**Screening crystals of space group P-3m1 by maximum zone-centre phonon frequency without LO shift**

This search looks for a maximum zone-centre phonon frequency without LO shift of 241 cm⁻¹, within 6 cm⁻¹, among 12 crystals of space group P-3m1. Each candidate is calculated in turn with HSE06 in the unnamed plane-wave code.

Earlier calculations give the volume per atom of each candidate, as listed below.

| candidate | volume per atom (Å³) |
|---|---|
| Zr3C2 | 15.54 |
| Ta4W5 | 16.66 |
| Y3Mg2Sn | 26.57 |
| Ba2MgS3 | 27.17 |
| Al3Ir2 | 15.40 |
| Al3Co2 | 13.16 |
| Al3Ni2Ru | 12.25 |
| Y3Mg2Al | 25.94 |
| Al3Pt2 | 15.90 |
| Sr2MgS3 | 23.89 |
| Y2S3 | 23.33 |
| Al3Rh2 | 15.16 |

The choice of candidates follows a trend in earlier results for crystals of space group P-3m1. There, a larger volume per atom mostly comes with a lower maximum zone-centre phonon frequency without LO shift.

We compute Al3Ir2 first and obtain 373 cm⁻¹. The value lies above the target, so we move to a larger volume per atom. Sr2MgS3 has 23.89 Å³ and gives 317 cm⁻¹. Since the value is above the target, we try Y3Mg2Sn, with a larger volume per atom of 26.57 Å³. This gives 246 cm⁻¹. With this result inside the tolerance, the search identifies this crystal and stops.